This search goes through 11 crystals of space group Cm to find one with a minimum direct gap of 1.420 eV, within 0.080 eV. Candidates are calculated one by one with HSE06@PBE, using GPAW. The crystal structures were relaxed beforehand with a different method, PBEsol.

Below, the candidates are listed together with their mean atomic mass, which is known beforehand.

| candidate | mean atomic mass (u) |
|---|---|
| Al2BSb2As | 63.9 |
| Mg5SnO6 | 28.0 |
| MgCd4O5 | 55.4 |
| Ga4SbAsP2 | 67.2 |
| Zr2SiGe3N8 | 38.6 |
| MgZn5O6 | 37.3 |
| MgPb4SeS4 | 106.0 |
| Ga2In4As3P3 | 76.4 |
| Al5GaAs6 | 54.5 |
| LaBi3O8 | 74.5 |
| Tl3AsSe2S | 125.4 |

The choice is guided by earlier results for crystals of space group Cm. In these, the crystals with a higher mean atomic mass mostly have a smaller minimum direct gap.

Candidate 1 is Zr2SiGe3N8, with a calculated minimum direct gap of 2.144 eV. To lower the result, we choose a higher mean atomic mass. The candidate Al2BSb2As (63.9 u) gives 1.456 eV. No further crystals need to be checked, because this result is within the tolerance. This crystal is the one that was looked for.